# Screening crystals of space group I-4m2 for a specified net spin moment per atom

Out of 9 crystals of space group I-4m2, I looked for one with a net spin moment per atom of 0.27 μB, within 0.04 μB. Each candidate was calculated in turn using PBE in CP2K 2026.2.

The following table shows the density of states near the Fermi level of each candidate, which was obtained in earlier calculations.

| candidate | DOS within 0.2 eV of the Fermi level (states/eV per atom) |
|---|---|
| Li2MnFeO4 | 0.335 |
| TiVO4 | 0.538 |
| FePdB2 | 0.553 |
| TiTaO4 | 0.688 |
| HfVO4 | 0.582 |
| TiNbO4 | 0.562 |
| NbMnO4 | 0.240 |
| CdCo2O3 | 0.490 |
| HfTiCoSi2 | 0.736 |

The choice of candidates was guided by earlier results for crystals of space group I-4m2, in which a higher density of states near the Fermi level is mostly accompanied by a smaller net spin moment per atom.

First, Li2MnFeO4 was calculated, and the result is 1.03 μB.

As this is too high, a crystal with a higher density of states near the Fermi level was needed, and HfVO4, at 0.582 states/eV per atom, gives 0.17 μB.

The last two results give a linear estimate of about 0.553 states/eV per atom for the density of states near the Fermi level. Among those left, FePdB2 comes nearest at 0.553 states/eV per atom, and its result is 0.26 μB.

This is within the tolerance, so this crystal is the one that was being looked for.